Which of 13 films that contain calcium has an ionisation energy of 5.490 eV within 0.200 eV? To answer this, the ionisation energy was calculated candidate by candidate using HSE06@PBE in GPAW. Structural relaxation was carried out beforehand with PBE. The candidates and their band gaps, as obtained in earlier calculations, are as follows.

| candidate | crystal structure | film | band gap (eV) |
|---|---|---|---|
| CaMgF4(010) | Cmmm | 14.3 Å | 7.961 |
| CaMgH4(001) | P2_1/m | 12.0 Å | 3.857 |
| BaCaCl4(110) | – | 10 Å, Ca at the surface | 5.650 |
| Ca2PbO4(010) | Pbam | 19.8 Å | 2.652 |
| CaBe2CS(11-20) | P3m1 | 3.4 Å | 1.758 |
| BaCaF4(11-20) | R-3m | 6.3 Å | 7.228 |
| BaSr2CaO4(11-20) | – | 8 Å, Ca at the surface | 3.266 |
| CaMgC4(010) | Cm | 7.4 Å | 4.111 |
| CaSeO3(110) | Pnma | 7.8 Å | 5.573 |
| CaO(110) | rock salt | 6.8 Å | 3.660 |
| CaLiAs(10-10) | P-62m | 18.6 Å | 1.455 |
| Ca4ZnO5(110) | I4/m | 21.1 Å | 3.693 |
| CaCN2(11-20) | R-3m | 9.3 Å | 3.834 |

Among films that contain calcium, a larger band gap has mostly gone with a higher ionisation energy in earlier results, and the selection was made accordingly. First, BaCaCl4(110) was calculated. The result is 7.549 eV. Since the value exceeds the target, CaO(110) was taken next because of its smaller band gap of 3.660 eV. The result is 4.956 eV. A straight line through the last two points reaches the target at a band gap of about 4.070 eV. Among the candidates not yet calculated, CaMgC4(010) (4.111 eV) is closest and yields 6.818 eV. Connecting the last two results by a straight line gives a band gap of about 3.789 eV for the target. The next candidate, CaCN2(11-20) (3.834 eV), gives 5.138 eV. This is below the target, so a crystal with a larger band gap was chosen next: CaMgH4(001), whose band gap is 3.857 eV. It gives 5.481 eV. This crystal is the one sought, and the search ends after five runs.